Our target is a formation energy of −3.12 eV/atom, within 0.10 eV/atom, among 11 crystals that contain lanthanum. The formation energy is calculated one crystal at a time with r2SCAN in VASP 6.6.1. Here is the mean nearest-neighbour distance for each candidate, taken from earlier calculations.

| candidate | structure | mean nearest-neighbour distance (Å) |
|---|---|---|
| LaVO4 | I4_1/amd | 1.8414 |
| La2YSc3O9 | P3m1 | 2.2273 |
| LaAl2BiO6 | I-42m | 2.0207 |
| LaCu5 | P6/mmm | 2.5965 |
| LaNi2As2 | I4/mmm | 2.5350 |
| La2BeSb2S | P-6m2 | 2.7093 |
| La2O3 | R-3c | 2.3984 |
| LaSi2 | I4_1/amd | 2.6018 |
| Sr2LaZrO6 | Fm-3m | 2.2885 |
| Li3LaBiP | P3m1 | 2.7366 |
| LaYAl2O6 | P-3m1 | 1.9436 |

For crystals that contain lanthanum, earlier results suggest a simple rule: a larger mean nearest-neighbour distance mostly means a higher formation energy. We follow it here. The first candidate, Li3LaBiP, comes out at −0.97 eV/atom. Above the target, so we choose Sr2LaZrO6, whose mean nearest-neighbour distance of 2.2885 Å is smaller, and obtain −3.08 eV/atom. Close enough to −3.12 eV/atom. This crystal is the one we were after.